# Selection of crystals of space group R3m by minimum optical phonon frequency

Which of 12 crystals of space group R3m has a minimum optical phonon frequency of 91 cm⁻¹, within 3 cm⁻¹? The minimum optical phonon frequency is calculated for one candidate at a time with PBEsol in SIESTA.

The bulk modulus of each candidate, known from earlier calculations, is listed below.

| candidate | bulk modulus (GPa) |
|---|---|
| GaInAs2 | 60 |
| MgGeSeS | 66 |
| GaInSb2 | 46 |
| MnCdSe2 | 55 |
| NbCu3Te3Se | 35 |
| TlSbPBr | 36 |
| SrCaNCl | 58 |
| ZnCd3SeS3 | 70 |
| NbAu3Te3Se | 29 |
| Li2AlGaGe2 | 58 |
| Al2PN | 106 |
| Si3Ge | 84 |

The choice is guided by earlier results for crystals of space group R3m, in which the minimum optical phonon frequency is mostly higher where the bulk modulus is higher.

TlSbPBr is taken first and gives 48 cm⁻¹. Too low, so the search turns to a higher bulk modulus, choosing GaInAs2 (60 GPa), which gives 48 cm⁻¹. To raise the result, ZnCd3SeS3, with a higher bulk modulus of 70 GPa, is calculated next: 42 cm⁻¹. ZnCd3SeS3 moves the result away from the target, so more than bulk modulus matters. Since the value is too low, Al2PN follows, with its higher bulk modulus of 106 GPa. The result is 145 cm⁻¹. A straight line through the last two results puts the target at a bulk modulus of about 87 GPa. Of those left, Si3Ge comes nearest (84 GPa) and gives 90 cm⁻¹. This crystal is therefore the one sought, and the search ends.